### How the pressure can be chosen to give Bi (Pm-3m) a set density

The question for Bi (Pm-3m) is this: at which pressure does its density come to 9.894 g/cm³, within 0.040 g/cm³? Calculations with PBE in SIESTA will tell us. The only settings at which we can run the calculation are 0, 1, 2 and 3 GPa.

We begin at 3 GPa, where the calculation yields 10.373 g/cm³. We know that pressure raises the density. With the current value too high, this points us toward 2 GPa, and the run there gives 10.203 g/cm³. A linear estimate from the last two runs places the target near 0.2 GPa. The nearest setting we can use is 0 GPa, and there the calculation gives 9.805 g/cm³. We know now that the target lies between the values at 0 GPa and 2 GPa. A run at 1 GPa, in between, gives 10.010 g/cm³. The neighbouring settings 0 GPa and 1 GPa give results on either side of the target of 9.894 g/cm³, yet neither falls within the tolerance. The closer of the two is 0 GPa, with 9.805 g/cm³, and a straight line between the two results would reach the target at about 0.4 GPa.

It is helpful to see the whole sequence at once, so the table below gives each run described above in the order in which it was carried out.

| pressure (GPa) | density (g/cm³) |
|---|---|
| 3 | 10.373 |
| 2 | 10.203 |
| 0 | 9.805 |
| 1 | 10.010 |